# Search for the share of Te replaced by Se at which Te (P3_121) reaches a target volume per atom

At which share of Te replaced by Se does the volume per atom of Te (P3_121) reach 25.66 Å³, within 0.20 Å³? Calculations with PET-OMat-S+D3(BJ) in UPET 0.3.1 answer this. Calculations can be run at 0, 33.3, 50, 91.7 and 100 % only.

Starting at 33.3 % gives 29.18 Å³. This is too high, and one run does not show which way to go. A second run at 0 % gives 32.74 Å³. By a straight line through the last two runs, the target lies near 66.2 %. At 50 %, the nearest available setting, the result is 28.62 Å³. Taking the last two runs as a straight line, the target falls at about 85.9 %. The closest setting available, 91.7 %, yields 25.74 Å³. That is close enough to the target, so the search stops here.

For reference, the complete sequence of runs is tabulated below.

| share replaced (%) | volume per atom (Å³) |
|---|---|
| 33.3 | 29.18 |
| 0 | 32.74 |
| 50 | 28.62 |
| 91.7 | 25.74 |